**Selecting among films with (001) faces that contain selenium by surface energy**

Which of 9 films with (001) faces that contain selenium has a surface energy of 0.36 J/m², within 0.02 J/m²? The surface energy is calculated with SevenNet-l3i5 in SevenNet, one candidate at a time. The following values of mean nearest-neighbour distance come from earlier calculations on the candidates.

| candidate | crystal structure | film | mean nearest-neighbour distance (Å) |
|---|---|---|---|
| PdTeSe(001) | C2/m | 5.8 Å | 2.55 |
| Ni3Se4(001) | C2/m | 15.8 Å | 2.36 |
| RhPSe(001) | P2_13 | 11.6 Å | 2.32 |
| NiAsSe(001) | P2_13 | 5.9 Å | 2.36 |
| CaSe(001) | rock salt | 14.9 Å | 2.95 |
| PdSe2(001) | Pa-3 | 9.3 Å | 2.48 |
| PbSe(001) | rock salt | 15.5 Å | 2.99 |
| BaSe(001) | rock salt | 13.1 Å | 3.27 |
| GaMo4Se8(001) | F-43m | 15.2 Å | 2.47 |

Among films with (001) faces that contain selenium, a larger mean nearest-neighbour distance has mostly gone with a lower surface energy in earlier results. The search uses this to pick the next candidate.

1. First, RhPSe(001) is calculated: 0.67 J/m².
2. With the value too high, the next candidate is CaSe(001), with a larger mean nearest-neighbour distance (2.95 Å). It yields 0.35 J/m².

This crystal satisfies the target, and no further candidates are needed.